Our aim is to find the biaxial strain in the (0001) plane at which Si3Ge (P3m1) has a strain normal to the plane of −0.556 %, within 0.060 %. To this end we carry out a series of PBEsol calculations in GPAW 26.7.0. The calculations, however, can be carried out only at -1.6, -0.8, +0.8 and +1.6 %, so any answer has to come from among these settings.

At +0.8 %, the first calculation gives a value of −0.268 %. So far the result is too high. Physics tells us that a crystal that is stretched in a plane usually gets thinner across it, and following that hint we move to +1.6 %, where the value comes out at −0.519 %. Since this is within the tolerance of the target, the search ends at this point.